This entry determines the strain along [100] under uniaxial stress at which Li5TaO5 (C2/m) attains a mean nearest-neighbour distance of 1.970 Å, within a tolerance of 0.001 Å. The calculations use PBE and were run in VASP. It should be understood that results can be obtained solely at -0.75, 0, +0.75 and +1.5 %.

At 0 %, the starting point, the result is 1.974 Å. The value obtained so far is too high. Since stretching a crystal usually moves its atoms apart, the next run is made at −0.75 %, which gives 1.970 Å. The deviation from the target is within the tolerance, and the search ends here.